We determine the pressure at which the mean nearest-neighbour distance of W4Si3Ge5 (Imm2) reaches 2.6047 Å, within 0.0030 Å, using PET-OMAD-S calculations in UPET. Calculations are available only at 0, 5, 10 and 15 GPa.

We begin at 0 GPa, which gives 2.6298 Å. The value so far is too high. Since pressure usually brings the atoms closer together, the next run used 5 GPa, which gave 2.6135 Å.

A straight line through the two most recent points meets the target near 7.7 GPa. The run at 10 GPa, the nearest possible setting, yields 2.5985 Å. Between 5 GPa and 10 GPa, two adjacent settings, the result passes through 2.6047 Å without either run falling within the tolerance. The search thus ends without a match. The nearest result, 2.5985 Å, belongs to 10 GPa, and interpolation places the target at about 7.9 GPa.